This section searches for the biaxial strain in the (0001) plane that brings the volume per atom of Si5Sn7 (P3m1) to 27.6 Å³, within 0.1 Å³. All runs use PBEsol in VASP. We can only run the calculations at -3, -2, -1 and 0 %.

The search starts at 0 %, where the result is 28.3 Å³.

So far the result is too high. We know that stretching a crystal usually gives it more volume. This points to −2 %, which yields 27.5 Å³. This lies within the tolerance of the target, so the search ends after two runs.